This section finds the biaxial strain in the (100) plane at which the volume per atom of BaSn2PbO6 (Amm2) comes to 13.775 Å³, within 0.040 Å³, using calculations with PBEsol in SIESTA 5.4.2. Calculations are available only at -4.5, -3, -1.5 and 0 %.

At 0 %, the first calculation gives 14.103 Å³.

The value found up to this point is too high. Stretching a crystal usually gives it more volume, so the search moves to -3 %, where the result is 13.500 Å³.

By a linear estimate from the last two runs, the target lies at about -1.6 %. The closest setting that can be used is -1.5 %, and it gives 13.796 Å³.

This meets the target of 13.775 Å³ within the tolerance, which ends the search.